This section determines the shear strain between [11-20] and [1-100] at which the mean nearest-neighbour distance of NiS (NiAs type) equals 2.3638 Å to within 0.0020 Å, using PBE calculations in the unnamed plane-wave code. The set of settings at which runs are possible is limited to 0, +1.2, +2.4 and +3.6 %.

A first calculation at +1.2 % gives 2.3684 Å. This is too high, and a single run does not show in which direction to move. A second run is therefore made at +2.4 %, giving 2.3594 Å. The target, 2.3638 Å, lies between the results for +1.2 % and +2.4 %, which are neighbouring settings, but neither result is within the tolerance. The closest is +2.4 %, with 2.3594 Å. A linear interpolation between the two results reaches the target at about +1.8 %.